We search for the pressure that brings the lattice parameter a of TiSi2GeO8 (P-1) to 4.3557 Å within 0.0040 Å, using PBEsol in CP2K 2026.2. The setup permits calculations at 0, 4, 8, 12 and 16 GPa and at no other settings.

Starting at 0 GPa, the result is 4.3820 Å.

The current result is too high, and pressure usually shortens the lattice parameters. The search therefore tries 4 GPa next and obtains 4.3567 Å. This lies within the tolerance around the target of 4.3557 Å, so the search stops after two runs.